**Pressure as a means of setting the maximum zone-centre phonon frequency without LO shift of In2SbAs (P-4m2)**

Calculations with SevenNet-l3i5 in SevenNet are used to locate the pressure at which the maximum zone-centre phonon frequency without LO shift of In2SbAs (P-4m2) reaches 192.8 cm⁻¹ to within 0.7 cm⁻¹. Runs are limited to 0, 1.5, 3 and 4.5 GPa, and no intermediate settings are available.

The first run, at 0 GPa, gives 189.1 cm⁻¹.
A value that is too low at the outermost setting leaves only one direction for the search. The next run therefore used 3 GPa, and the value obtained was 197.3 cm⁻¹.
A linear estimate from the last two results places the target near 1.4 GPa. We therefore run at 1.5 GPa, the closest available setting, and obtain 192.4 cm⁻¹.
With this, the target of 192.8 cm⁻¹ is met within the tolerance, and the search stops here.